At which pressure does ZrAl2PbO6 (I-42m) have a density of 7.188 g/cm³, within 0.030 g/cm³? We answer this question with r2SCAN calculations in VASP. We can only run the calculations at 0, 5, 10, 15 and 20 GPa.

We start at 15 GPa and obtain 7.672 g/cm³. So far the result is too high. We know that pressure raises the density. This points to 5 GPa, which yields 7.367 g/cm³. From a linear estimate based on the last two runs, we expect the target near -0.9 GPa. We run at 0 GPa, the closest available setting, and obtain 7.196 g/cm³. This lies within the tolerance of the target, so the search ends after three runs.

The following table summarises each run of this search in the order it takes place.

```
pressure (GPa),density (g/cm³)
15,7.672
5,7.367
0,7.196
```